# Search among crystals with the cubic perovskite structure for a wanted minimum direct gap

Calculations with HSEsol (unnamed code) were run on one candidate after the other to find which of 8 crystals with the cubic perovskite structure has a minimum direct gap of 2.98 eV, with a tolerance of 0.08 eV. All crystal structures were relaxed beforehand with PBEsol. For each candidate, the known mean atomic mass is given in the following table.

\begin{tabular}{lr}
\hline
candidate & mean atomic mass (u) \\
\hline
SrTiO3 & 37 \\
BaZrO3 & 55 \\
BaSnO3 & 61 \\
CaZrO3 & 36 \\
SrSnO3 & 51 \\
PbZrO3 & 69 \\
BaTiO3 & 47 \\
SrZrO3 & 45 \\
\hline
\end{tabular}

Among crystals with the cubic perovskite structure, a higher mean atomic mass has mostly gone with a smaller minimum direct gap in earlier results, and the choice of candidates follows this trend.

For CaZrO3, the first candidate, the result is 5.27 eV. As the value is above the target, BaSnO3 is chosen next for its higher mean atomic mass of 61 u, and it gives 2.94 eV. The search thus ends with this crystal, which meets the target within the tolerance.